**Searching films that contain silicon for a chosen density of states near the Fermi level**

Using r2SCAN in VASP 6.6.1, we search 15 films that contain silicon for one with a density of states near the Fermi level of 0.478 states/eV per atom, allowing a deviation of 0.020 states/eV per atom. Candidates are calculated one at a time.

We start from the mean nearest-neighbour distance of each candidate, which earlier calculations have already provided:

```
candidate        crystal structure    film  mean nearest-neighbour distance (Å)
TiWSi2(100)                 Pmn2_1   7.9 Å                               2.4311
HfNi2Si2(100)               I4/mmm   5.6 Å                               2.3243
NbSi3C4(11-20)                 R3m   4.7 Å                               1.8473
CoNiSi4(100)                  Pmmn   3.8 Å                               2.2770
W2MoSi6(100)                  Fmmm   9.1 Å                               2.5200
HfSi(100)                     Pnma   3.4 Å                               2.5253
SiC(100)                      Pmma   7.5 Å                               1.7605
CoNiSi2(001)                  P2_1   4.4 Å                               2.2643
TiIrSi2(001)                P2_1/m  18.1 Å                               2.4208
Si7C(100)                     C2/m  11.2 Å                               2.0926
SrAlSi(11-20)                P-6m2   8.5 Å                               2.7308
TaWMoSi6(100)                 Fmm2   6.8 Å                               2.5467
VWSi4(010)                    Cmmm  11.7 Å                               2.5149
Ti2NiIrSi2(100)             Pmn2_1   3.7 Å                               2.4008
Mo2Si3Ge(010)                 Amm2   4.6 Å                               2.5153
```

Among films that contain silicon, earlier results suggest that the density of states near the Fermi level is mostly higher when the mean nearest-neighbour distance is larger. The search makes use of this trend. The search starts with VWSi4(010), which gives 0.536 states/eV per atom. Since the result is above the target, we look for a smaller mean nearest-neighbour distance. TiIrSi2(001), at 2.4208 Å, gives 0.477 states/eV per atom. This result meets the tolerance, so this crystal is the one we wanted.